The aim of this part of the work was to locate the shear strain between [110] and [001] for which the mean nearest-neighbour distance of NbAl4Ru5 (P4/m) equals 2.601 Å within a tolerance of 0.002 Å. The calculations were carried out with CHGNet 0.3.0 in the chgnet package. Since runs are possible only at 0, +1.5, +3 and +4.5 %, the answer is restricted to these values.

Starting at 0 %, we obtain 2.614 Å.

With the first run at the edge of the range giving too high a value, the search could continue in one direction only, and the run at +3 % then gave 2.587 Å.

From a linear estimate through the previous two runs, the target should lie at about +1.4 %. The closest setting that can be used is +1.5 %, and it gives 2.602 Å.

This value lies within the tolerance, so the search was complete after three runs.